We have 11 crystals of space group Pmma and want the one whose band gap is 0.50 eV, give or take 0.10 eV. Using r2SCAN+rVV10 in VASP 6.6.1, we compute the band gap candidate by candidate.

For reference, these are the mean nearest-neighbour distances of the candidates from earlier calculations.

| candidate | mean nearest-neighbour distance (Å) |
|---|---|
| Li2BiSbS4 | 2.67 |
| AlBN2 | 1.54 |
| GaBN2 | 1.54 |
| SiGe | 2.38 |
| ReSnS4 | 2.31 |
| WMoSe4 | 2.53 |
| SnPbO2 | 2.23 |
| ScBN2 | 1.61 |
| LaHfNO2 | 2.15 |
| Se | 2.62 |
| Te | 3.08 |

We can use a trend from earlier results. For crystals of space group Pmma, the band gap is mostly smaller where the mean nearest-neighbour distance is larger.

The first candidate, Li2BiSbS4, comes out at 0.00 eV.

That is too low, so next we take a crystal with a smaller mean nearest-neighbour distance: SiGe, whose mean nearest-neighbour distance is 2.38 Å. It gives 0.55 eV.

At 0.55 eV, SiGe reaches the target. The search needed two runs.